Calculations with r2SCAN in GPAW search 12 crystals that contain nitrogen for a density of 8.343 g/cm³, within 0.300 g/cm³, one candidate at a time.

We already know the mean atomic mass of every candidate and list it below.

| candidate | mean atomic mass (u) |
|---|---|
| Zr2TaN3 (I4/mmm) | 67.57 |
| InN (rock salt) | 64.41 |
| TaVN2 (Pmm2) | 64.98 |
| B2PN (Pmn2_1) | 16.65 |
| W3Mo5N8 (P-3m1) | 71.46 |
| Ti2NbW3N6 (P3m1) | 68.68 |
| WMo3N2 (C2/m) | 83.28 |
| Ti4Ta2CN (P-3m1) | 72.42 |
| NbMoN (P4/nmm) | 67.62 |
| Sr2MgN2 (I4/mmm) | 45.51 |
| Si3Ge2CN8 (Pm) | 25.26 |
| Nb2CN (P4/nmm) | 52.96 |

Earlier results for crystals that contain nitrogen show that those with a higher mean atomic mass mostly have a higher density, and this guides the choice of the next candidate.

First in line is NbMoN, with a calculated density of 9.053 g/cm³. Since the value is too high, the search moves to InN, whose mean atomic mass is lower at 64.41 u. Its result is 8.488 g/cm³. This crystal fits the target of 8.343 g/cm³, and the search concludes after two runs in total.